The task is to find the pressure for which the density of GaGe2SbTe5 (P3m1) equals 6.35 g/cm³, allowing 0.03 g/cm³. Runs are done with rev-vdW-DF2 in VASP 6.6.1. The available settings are 0, 1, 2, 3 and 4 GPa. No runs are possible between or beyond them.

First run at 3 GPa: 6.74 g/cm³. 1 GPa next, because the value is too high and pressure raises the density. Result: 6.48 g/cm³. From a linear estimate the target lies at about 0.0 GPa. The run at 0 GPa, as near as is available, gives 6.33 g/cm³. This is close enough to 6.35 g/cm³, so the search ends here, after three runs.